Which of 14 crystals of space group Pm-3m that contain oxygen has a formation energy of -1.266 eV/atom, within 0.060 eV/atom? We answer this one candidate at a time. Each calculation uses PBEsol in the unnamed plane-wave code.

From earlier calculations we have the following mean nearest-neighbour distances.

| candidate | mean nearest-neighbour distance (Å) |
|---|---|
| Ca3TaO4 | 2.3062 |
| Y3InO | 2.5555 |
| La3ZrO | 2.7084 |
| Ca3MgO | 2.6621 |
| Y3MgO | 2.5875 |
| Y3AlO | 2.5307 |
| Sc3InO | 2.3784 |
| Sr3CaO4 | 2.5233 |
| Ca3SnO | 2.5849 |
| Sr3SnO | 2.7567 |
| TiO | 2.0167 |
| La3InO | 2.7138 |
| SrPb3O4 | 2.5821 |
| MgZn3O4 | 2.1270 |

We limit the rule to crystals of space group Pm-3m that contain oxygen. For these, earlier results show that a larger mean nearest-neighbour distance mostly means a higher formation energy. The next candidate is chosen accordingly.

The first candidate is TiO. Its formation energy comes out as -2.568 eV/atom.

The value is too low. We choose Y3InO, whose mean nearest-neighbour distance is larger, at 2.5555 Å. It returns -1.535 eV/atom.

A linear estimate asks for a mean nearest-neighbour distance of about 2.6958 Å. Of the remaining crystals, La3ZrO is nearest, with 2.7084 Å. This gives -1.090 eV/atom.

The linear estimate from the last two results is a mean nearest-neighbour distance of about 2.6479 Å. The closest remaining candidate is Ca3MgO, with 2.6621 Å. Its result is -1.182 eV/atom.

Draw a straight line through the last two points. It meets the target near a mean nearest-neighbour distance of 2.6198 Å. Y3MgO is closest, at 2.5875 Å, and yields -1.272 eV/atom.

This crystal fits. The search is complete after five runs.